We have 11 crystals that contain tin to choose from. We want one with a maximum zone-centre phonon frequency without LO shift of 732 cm⁻¹, give or take 20 cm⁻¹. Each candidate is calculated in turn with CHGNet 0.3.0 in the chgnet package.

For each candidate we already know the mean atomic mass. The table lists it.

```
candidate         structure  mean atomic mass (u)
SnO2                 rutile                  50.2
SnO2               P4_2/nmc                  50.2
SnPbO3     cubic perovskite                  74.8
La2NiSnO6            P4/mmm                  55.1
MnSn2                I4/mcm                  97.5
Si3Sn                  P3m1                  50.7
MgSnO3     cubic perovskite                  38.2
KScSn2O6             P4/mmm                  41.7
Sr2NbSnO6            P4/mmm                  48.3
Si3Sn                P2_1/m                  50.7
CaSnO3     cubic perovskite                  41.4
```

Earlier results for crystals that contain tin show that those with a higher mean atomic mass mostly have a lower maximum zone-centre phonon frequency without LO shift. We use this to guide the choice.

First up is SnPbO3, with a maximum zone-centre phonon frequency without LO shift of 544 cm⁻¹.

That is too low. So next we pick a crystal with a lower mean atomic mass: La2NiSnO6, at 55.1 u. It gives 733 cm⁻¹.

So the search ends here, after two runs. This is the crystal we wanted.